### Which of the crystals of three elements has the wanted minimum direct gap?

Which of 11 crystals of three elements has a minimum direct gap of 4.08 eV, within 0.20 eV? We calculate the minimum direct gap with r2SCAN+rVV10 in VASP, one candidate at a time. Before these calculations, all structures were relaxed with a different method, PBEsol. The mean atomic mass of each candidate is already known and is listed below.

| candidate | structure | mean atomic mass (u) |
|---|---|---|
| Al3InO6 | Cm | 29.2 |
| Ge3Sn3N8 | R3 | 49.0 |
| Sc5In2N7 | I4/mmm | 39.5 |
| MgSO4 | Cmcm | 20.1 |
| Cd2TeSe | P-4m2 | 107.8 |
| GaIn2As3 | Imm2 | 87.4 |
| KInS2 | R-3m | 54.5 |
| NbGaO4 | I-4m2 | 37.8 |
| LiNbO3 | R3c | 29.6 |
| Li8PbO6 | R-3 | 23.9 |
| Al3B2N5 | R3m | 17.3 |

Among crystals of three elements, a higher mean atomic mass has mostly gone with a smaller minimum direct gap in earlier results. This guides which candidate to try next. Ge3Sn3N8 is the first candidate. Its result is 1.11 eV. This is too low, so we move to a crystal with a lower mean atomic mass: Al3B2N5, with 17.3 u. It gives 4.49 eV. We next take MgSO4, whose mean atomic mass of 20.1 u is closest to the linear estimate of 21.1 u from the last two results. It gives 6.42 eV. This goes against the rule: MgSO4 is further from the target, not closer. The mean atomic mass evidently does not decide everything, and the search goes on. Because the last result is too high, the next choice is NbGaO4, a crystal with a higher mean atomic mass (37.8 u). It gives 2.50 eV. From a straight line through the two most recent results, the target corresponds to a mean atomic mass of about 30.7 u. The closest remaining crystal is LiNbO3 (29.6 u), with a result of 3.91 eV. This crystal meets the target within the tolerance, and no further candidates need to be checked.